The lattice parameter a of Si2GeN4 (R3m) depends on the share of Si replaced by Sn. The setting at which it reaches 6.021 Å, within 0.030 Å, is located here by calculations with PET-OMat-S in UPET 0.3.1. Only the settings 0, 25, 50, 75 and 100 % are accessible to calculation.

Starting at 100 %, one obtains 6.292 Å. The search began at a setting at the edge of the range, where the value proved too high. This leaves settings on a single side, of which 50 % comes next. Its result is 6.006 Å. It agrees with the target of 6.021 Å within the tolerance, which concludes the search.